**Searching crystals that contain oxygen for a chosen minimum direct gap**

This example searches 8 crystals that contain oxygen for a minimum direct gap of 3.31 eV, within 0.20 eV. Using SIESTA with PBE+D3(BJ), we calculate the candidates one by one. Before these calculations, the structures had been relaxed with another method, r2SCAN. For each candidate we already know the mean atomic mass, as the following table shows.

| candidate | structure | mean atomic mass (u) |
|---|---|---|
| CaMgSi2O6 | C2/c | 21.7 |
| CaSb2O6 | P-31m | 42.2 |
| In2Ge2O7 | Fd-3m | 44.3 |
| HgSnH2O4 | Pmc2_1 | 48.2 |
| Li2GeO3 | Cmc2_1 | 22.4 |
| SiO2 | I4/mmm | 20.0 |
| MgZnSiO4 | Imma | 26.0 |
| SnSiO4 | Pmn2_1 | 35.1 |

For crystals that contain oxygen, a higher mean atomic mass has mostly gone together with a smaller minimum direct gap in earlier results. We use this to decide which candidate to try.

For the first candidate, In2Ge2O7, the minimum direct gap is 1.41 eV.

As the value falls short of the target, a crystal with a lower mean atomic mass is chosen next. This is SnSiO4, at 35.1 u, and the result is 1.89 eV.

Below the target: a lower mean atomic mass is needed, and MgZnSiO4, at 26.0 u, gives 3.27 eV.

With this result the search ends: this crystal is the one that was looked for.